Finding a crystal with a target effective electron mass among single layers

Candidate by candidate, optB88-vdW calculations in CP2K test 10 single layers for an effective electron mass within 0.020 mₑ of 0.459 mₑ. The table below shows the minimum direct gap of every candidate, taken from earlier calculations.

```
candidate   minimum direct gap (eV)
WSe2                            1.5
W2TeSe3                         1.4
Hf2SnS6                         1.6
WMoTe4                          1.0
Sb2S3                           1.1
SnSeS                           1.3
PbCl2                           3.6
GeSb2Te2S2                      0.5
SnO2                            2.8
Al2SeS                          2.8
```

For single layers, earlier results link the two properties: where the minimum direct gap is larger, the effective electron mass is mostly larger too. That pattern steers the search.

1. For GeSb2Te2S2, the first candidate, the calculation returns 0.146 mₑ.
2. That is too low, so we pick a crystal with a larger minimum direct gap: SnO2, with 2.8 eV. It gives 0.334 mₑ.
3. The result falls short. The next candidate, PbCl2, has a larger minimum direct gap of 3.6 eV and yields 0.447 mₑ.

With that, the search finds its crystal and ends.